**Finding the biaxial strain in the (100) plane that gives ZrHfGe2O8 (P2) the wanted strain normal to the plane**

At which biaxial strain in the (100) plane does the strain normal to the plane of ZrHfGe2O8 (P2) reach −1.21 %, within 0.10 %? We answer this with calculations using PBE in SIESTA 5.4.2. For this question, the runs are limited to -1, -0.5, +0.5 and +1 %. Other settings cannot be computed here.

For a start, we try −0.5 %, which gives 0.58 %. The value so far is too high. Since a crystal that is stretched in a plane usually gets thinner across it, the next run uses +1 %, and it gives −1.17 %. This result is within the tolerance, and we are done after two runs.